At which biaxial strain in the (110) plane does the mean nearest-neighbour distance of Ba2ZrRuO6 (P4/mmm) come to 2.2127 Å, within 0.0010 Å? This is found out here by a series of calculations with r2SCAN, carried out in the unnamed plane-wave code. It should be kept in mind that runs are possible at -1.5, -0.75, 0, +0.75 and +1.5 % and at no other settings.

A value of 2.1983 Å is found in the first run, which is made at 0 %.
So far the result is too low. It is known that stretching a crystal usually moves its atoms apart. Accordingly, +1.5 % is tried next, and 2.2132 Å is obtained.
The difference from the target, 2.2127 Å, is now within the tolerance, so the search can be ended.